**Minimum direct gap of Zn4TeSe2S (Pmm2) as a function of pressure**

This section describes a search for the pressure that brings the minimum direct gap of Zn4TeSe2S (Pmm2) to 1.98 eV, within a tolerance of 0.01 eV. All runs used HSE06 in PySCF 2.15.1. Before these calculations, the structures were relaxed with a different method, PBEsol. Only the settings 0, 1, 2 and 4 GPa are accessible in these calculations.

We started at 0 GPa, which gives 1.75 eV. Because the first run was made at an extreme setting and its value came out too low, the search can move in one direction only. With 2 GPa, the result is 1.87 eV. The linear estimate based on the last two runs is about 3.8 GPa. At 4 GPa, the nearest setting available, the result is 1.98 eV. With this, the target of 1.98 eV is met within the tolerance, and the search is finished after three runs.